**The strain along [100] under uniaxial stress that gives Fe4Co (Fmmm) a chosen density**

Runs with PBEsol in VASP search for the strain along [100] under uniaxial stress that brings the density of Fe4Co (Fmmm) to 8.52 g/cm³, within 0.01 g/cm³. The available settings are -1.5, 0, +1.5 and +3 %, and nothing in between can be run.

Starting at -1.5 % yields 8.64 g/cm³. Current value: too high. It is known that stretching a crystal usually lowers its density. Accordingly, 0 % comes next and gives 8.60 g/cm³. The last two results, joined by a straight line, point to about +3.0 %. At +3 %, the closest setting, the value is 8.52 g/cm³. Here the search ends, since the result is within the tolerance.